Search over pressure for a target Fermi velocity of LiNiSO (R3m)

Target: a Fermi velocity of 3.009 ×10⁵ m/s (tolerance 0.030 ×10⁵ m/s) for LiNiSO (R3m), to be reached by adjusting the pressure. Method PBEsol, code Quantum ESPRESSO 7.5. The available settings are 0, 4, 8 and 16 GPa, and runs at any other setting are not possible.

Starting at 4 GPa gives 2.844 ×10⁵ m/s.

Since one run cannot show the direction, and the value is below the target, the next run is at 16 GPa. It yields 3.115 ×10⁵ m/s.

A straight line through the last two runs reaches the target at about 11.3 GPa. The nearest available setting is 8 GPa, which gives 2.941 ×10⁵ m/s.

The search ends without a match. Interpolating linearly between 8 GPa and 16 GPa puts 3.009 ×10⁵ m/s near 11.1 GPa, but no available setting lies there. 8 GPa comes closest, at 2.941 ×10⁵ m/s.